Question: which biaxial strain in the (0001) plane gives Ta2Zn4O9 (P-3c1) a volume per atom of 10.788 Å³, to within 0.010 Å³? Runs with UPET at the PET-MAD-S 1.6 level settle it. The possible settings are -1.5, -1, -0.5 and 0 %, and no others.

The run at 0 % comes first and gives 10.890 Å³. With the value too high and given that stretching a crystal usually gives it more volume, the search continues at -1 %: 10.761 Å³. With the target between the values at -1 % and 0 %, a run at -0.5 % follows, giving 10.826 Å³. Between the neighbouring settings -1 % and -0.5 % the result passes 10.788 Å³, but neither lies within tolerance. The best available is -1 %, giving 10.761 Å³. A linear estimate places the target at about -0.79 %.